# Si9Pb (I-4): setting minimum direct gap by shear strain between [110] and [001]

Si9Pb (I-4): the shear strain between [110] and [001] that gives a minimum direct gap of 1.58 eV within 0.02 eV is sought. Each run uses HSE06@PBE in GPAW. All structures were relaxed with r2SCAN before these calculations. Only 0, +1.8, +3.6 and +5.4 % are open for calculation.

The first calculation, at 0 %, returns 1.66 eV. Starting at an end of the range gave a value that was too high. That leaves settings on one side only. The next run uses +3.6 % and gives 1.51 eV. A straight line through the last two runs reaches the target near +1.9 %. Nearest available setting +1.8 % gives 1.63 eV. No setting meets the target. +1.8 % and +3.6 % are neighbours, and 1.58 eV lies between their results, but neither result is within tolerance. The closest is +1.8 % at 1.63 eV. A straight line between the two results reaches 1.58 eV at about +2.5 %.